This section follows a search for the biaxial strain in the plane normal to [001] that gives InP (zinc blende) a shortest interatomic distance of 2.558 Å, within 0.001 Å, the shortest interatomic distance being calculated with r2SCAN in the unnamed plane-wave code. It should be kept in mind that the available settings are restricted to 0, +0.5, +1, +1.5, +2, +2.5 and +3 %, and no calculation can be performed between or beyond them.

The first run, at +0.5 %, gives 2.562 Å.

It is known that stretching a crystal usually moves its atoms apart. With the current value too high, this fixes the side on which the search must continue, and the run with 0 % returned 2.558 Å. That is close enough to 2.558 Å, so no further run is needed.